Target: a band gap of 1.2 eV, within 0.1 eV, among 14 crystals that contain bismuth. Each candidate is calculated in turn with LDA in SIESTA 5.4.2. The crystal structures were relaxed beforehand with r2SCAN+D3(BJ).

The candidates, with their known mean atomic mass:

| candidate | mean atomic mass (u) |
|---|---|
| BiSbSe3 (C2/m) | 114 |
| BiSbTe2S (R3m) | 124 |
| Hg3Bi2S2Cl8 (C2/m) | 91 |
| BiSbTe3 (P3m1) | 143 |
| BiSBr (Pnma) | 107 |
| BiSbTe3 (P2_1/m) | 143 |
| BiSbTe3 (C2/m) | 143 |
| GeSnBi4Se8 (Cm) | 119 |
| Bi4Te3S3 (R3m) | 131 |
| NbIr2BiS8 (Pmn2_1) | 79 |
| SnBiPS6 (R3) | 61 |
| PtBi2 (P31m) | 204 |
| Bi3Se4 (R-3m) | 135 |
| In5BiSe9 (Cm) | 100 |

In crystals that contain bismuth, earlier results link a higher mean atomic mass mostly to a smaller band gap. This trend guides which candidate comes next. We start with BiSbTe3 (C2/m), which gives 0.0 eV. To raise the result, Hg3Bi2S2Cl8 is chosen for its lower mean atomic mass of 91 u. It gives 2.9 eV. Linear estimation from the last two results suggests a mean atomic mass near 121 u. Among the remaining crystals, GeSnBi4Se8 with 119 u is closest and gives 0.2 eV. The last two results, joined by a straight line, point to a mean atomic mass of about 109 u. The nearest candidate left is BiSBr (107 u), which gives 1.8 eV. A linear estimate from the last two results gives a mean atomic mass of about 112 u. The closest remaining candidate, BiSbSe3 at 114 u, yields 0.3 eV. After five runs, the search ends without a match. The results so far and the rule guiding the search place the wanted mean atomic mass between 107 u and 114 u, and no untried candidate falls in that range. The closest result was that of BiSBr, at 1.8 eV.